Which of 15 crystals of space group P4/mmm has a formation energy of −1.52 eV/atom, within 0.10 eV/atom? I calculate the formation energy with SevenNet-0 in SevenNet, one candidate at a time. The table gives the mean nearest-neighbour distance of each candidate, taken from earlier calculations.

| candidate | mean nearest-neighbour distance (Å) |
|---|---|
| Sr2HgPdO4 | 2.1733 |
| LuGaIn2 | 3.1697 |
| CoPt6Si | 2.6430 |
| SrHf2PbO6 | 2.2440 |
| ZrHfC2 | 2.3435 |
| Ba2LaNbO6 | 2.2970 |
| Ba3ZrTi2O9 | 2.1913 |
| LiPb2BiO6 | 2.2927 |
| LiHf2BiO6 | 2.2038 |
| MgZrAl2O6 | 1.9726 |
| K2GaAuI6 | 3.0905 |
| NiPt2Ru | 2.7012 |
| K2NbBiO6 | 2.2131 |
| In2Pt8Te | 2.7982 |
| TiGe2SnO6 | 2.0968 |

The choice follows what earlier results show for crystals of space group P4/mmm, namely that the formation energy tends to rise with the mean nearest-neighbour distance. The first candidate is ZrHfC2, with a formation energy of −0.93 eV/atom. The result is above the target. Next is Sr2HgPdO4, with a smaller mean nearest-neighbour distance of 2.1733 Å, which gives −1.52 eV/atom. That matches the target of −1.52 eV/atom within the tolerance, and I stop after two runs.